The search determines the biaxial strain in the (0001) plane at which the mean nearest-neighbour distance of Ga2SbAs (R3m) reaches 2.4984 Å to within 0.0010 Å, using r2SCAN calculations in VASP. Values exist only at -2.25, -1.5, -0.75 and 0 %, with no intermediate settings.

At 0 % the result is 2.5084 Å. It is known that stretching a crystal usually moves its atoms apart. As the value obtained so far is too high, -1.5 % is chosen next and yields 2.4940 Å. A straight line through the last two runs reaches the target at about -1.04 %, and the nearest available setting, -0.75 %, gives 2.5011 Å. Between the neighbouring settings -1.5 % and -0.75 %, the result passes 2.4984 Å, but neither setting comes within the tolerance. -0.75 % comes closest, with 2.5011 Å. A linear estimate puts the target at about -1.04 %.